**Screening crystals of space group P3m1 for a wanted minimum direct gap**

Among 10 crystals of space group P3m1, which one has a minimum direct gap of 2.89 eV, within 0.10 eV? We calculate the minimum direct gap one candidate at a time with PW91 in Quantum ESPRESSO. The starting point is a set of structures relaxed with PBEsol, a different method from the one behind these results.

Here is the mean atomic mass for each candidate, known before we start:

```
candidate  mean atomic mass (u)
ScAlN2                    24.99
GaAlN2                    31.18
GaInN2                    53.14
ScBN2                     20.95
ScGaN2                    35.67
AlIn3P4                   61.92
TiSiC2                    24.99
MgHgSe2                   95.71
ScInN2                    46.95
MgZn2S3                   41.87
```

So, going by earlier results for crystals of space group P3m1, a higher mean atomic mass mostly means a smaller minimum direct gap, and that is how the candidate is chosen. We start with ScGaN2, and its minimum direct gap comes out as 2.34 eV. Since that is too low, ScAlN2, with a lower mean atomic mass of 24.99 u, is next. Result: 3.29 eV. Drawing a straight line through the last two points, the target should sit near a mean atomic mass of 29.49 u. The closest remaining candidate is GaAlN2, at 31.18 u, which gives 2.92 eV. That matches the target of 2.89 eV, so this is the crystal the search was after.